Finding the pressure that gives AlP (zinc blende) the wanted transverse speed of sound

This entry tracks the search for the pressure that brings the transverse speed of sound of AlP (zinc blende) to 4.32 km/s, within 0.01 km/s, using PBEsol calculations in VASP 6.6.1. Keep in mind that results exist only at 0, 1.5, 3 and 6 GPa.

Starting at 0 GPa, we get 4.41 km/s. An extreme setting was tried first. The value there is too high. Only one direction is left open. Setting 1.5 GPa is run next. It yields 4.37 km/s. Drawing a straight line through the last two results puts the target near 3.4 GPa. The nearest setting we can use is 3 GPa, with a result of 4.32 km/s. That is within the tolerance, so the search stops here.